This section follows a search for the biaxial strain in the (110) plane at which the minimum direct gap of RbZnF3 (cubic perovskite) equals 5.108 eV within 0.030 eV, using PBEsol in Quantum ESPRESSO 7.5. The calculations can only be run at the following settings: -1, 0, +1 and +2 %.

The search begins at +1 %, where the value is 5.033 eV. That is too low, and a single run does not show which way to move, so a second run follows at -1 %. It gives 5.219 eV.

A straight line through the last two runs reaches the target at about +0.2 %. The nearest setting available is 0 %, which gives 5.163 eV. The search therefore ends without a setting that reaches the target within the tolerance. The results for 0 % and +1 %, which sit next to each other in the range, bracket the target of 5.108 eV, but both lie outside the tolerance. The best we can report is 0 %, with 5.163 eV, and a linear interpolation places the target at roughly +0.4 %.